The Debye temperature of crystals of space group C2/m that contain oxygen: locating a crystal with a wanted value

The question is which of 10 crystals of space group C2/m that contain oxygen has a Debye temperature of 204.17 K, within 10.00 K. It is answered by calculating the Debye temperature of the candidates one by one, with MACE-MPA-0 in MACE 0.3.16. From earlier calculations, the volume per atom is already available for every candidate. These values are shown below.

```
candidate	volume per atom (Å³)
Ti2TaNbO8	11.48
Hf2SiGeO8	10.67
Ti3Pb2O8	14.12
LaLuSc2Al4O12	11.44
Sr2NbRuO6	13.07
Ba2TiRuO6	13.76
Hf2Ta3O10	10.61
RuSnPb2O6	13.40
Na5Li2AgO4	14.91
YCu3Au2O6	15.33
```

Among crystals of space group C2/m that contain oxygen, a larger volume per atom has mostly been found together with a lower Debye temperature in earlier results. The search is guided by this rule.

A value of 415.18 K is obtained for Hf2Ta3O10, the first candidate. The result lies above the target. For this reason RuSnPb2O6 is taken next, as its volume per atom is larger (13.40 Å³). A value of 328.70 K is obtained. This result is too high, so a crystal with a larger volume per atom is chosen next: YCu3Au2O6, whose volume per atom is 15.33 Å³. It gives 201.88 K. With this crystal the target is reached, so no further candidates need to be calculated.